The question was at which pressure the volume per atom of ZnSiBiP (R3m) comes to 24.52 Å³, within 0.05 Å³. I answered it by calculations with PBE in VASP. Runs are possible only at the following settings: 0, 0.5, 1, 1.5 and 2 GPa.

I began at 0.5 GPa, which gave 24.90 Å³. It is known that pressure lowers the volume per atom. As the value was too high, the next run used 1 GPa, and the result was 24.66 Å³.

A linear estimate based on the last two runs gives about 1.29 GPa, so I took the nearest available setting, 1.5 GPa. It gave 24.42 Å³. Neither 1 GPa nor 1.5 GPa gives a result within the tolerance, although these two settings are neighbours and their results lie on either side of 24.52 Å³. Of the two, 1.5 GPa comes closest with 24.42 Å³. Interpolating linearly between them would put 24.52 Å³ at about 1.29 GPa.